### The density of states near the Fermi level of TiTaNb2N4 (P3m1) as a function of biaxial strain in the (0001) plane

The task is to find the biaxial strain in the (0001) plane that brings the density of states near the Fermi level of TiTaNb2N4 (P3m1) to 0.236 states/eV per atom within 0.005 states/eV per atom. To this end, calculations were performed with r2SCAN+D3(BJ) in the unnamed code. It should be noted that results can be obtained only at -3, -1.5, 0, +1.5 and +3 %.

The initial run was made at +3 % and produced 0.318 states/eV per atom. The first run used the setting at one end of the range, and its value came out too high. That leaves only the settings on one side, so 0 % is tried next. It gives 0.261 states/eV per atom. On a straight-line estimate through the last two results, the target lies at about -1.3 %. The next run was therefore made at -1.5 %, the nearest possible setting, and gave 0.236 states/eV per atom. The search is therefore complete, having required three runs in total.